The task is to find which of 12 films with (0001) faces has an ionisation energy of 4.52 eV, within 0.20 eV. The ionisation energy is calculated for one candidate at a time, with r2SCAN in VASP. The crystal structures were relaxed beforehand with PBEsol. Each candidate already has a calculated band gap. The values are as follows.

| candidate | crystal structure | film | band gap (eV) |
|---|---|---|---|
| In2O3(0001) | R-3c | 4.9 Å | 1.717 |
| Ba9Al2GaN9(0001) | – | 8 Å, Al at the surface | 0.906 |
| Ge3N4(0001) | P6_3/m | 4.6 Å | 0.642 |
| Na3Sb(0001) | P6_3/mmc | 18.9 Å | 1.036 |
| Ge(0001) | P6_3/mmc | 13.2 Å, H-capped | 0.533 |
| SiO2(0001) | P3_121 | 7.3 Å | 4.234 |
| Ba3GaN3(0001) | – | 8 Å, Ga at the surface | 0.873 |
| Ge15As2N18(0001) | – | 8 Å, As at the surface | 1.241 |
| Al2O3(0001) | R-3c | 10.9 Å | 5.632 |
| GeSn(0001) | R-3m | 21.2 Å, H-capped | 0.183 |
| Gd2O3(0001) | P-3m1 | 17.5 Å | 4.261 |
| Sc2O3(0001) | R-3c | 9.4 Å | 4.646 |

The candidates are films with (0001) faces. For such films with (0001) faces, earlier results link a larger band gap with a higher ionisation energy in most cases. The choice relies on this link.

The opening candidate is In2O3(0001), with a result of 5.78 eV.

The result is above the target. So a crystal with a smaller band gap comes next: Ge(0001), at 0.533 eV. It yields 4.49 eV.

That is the crystal looked for. No further candidates are needed.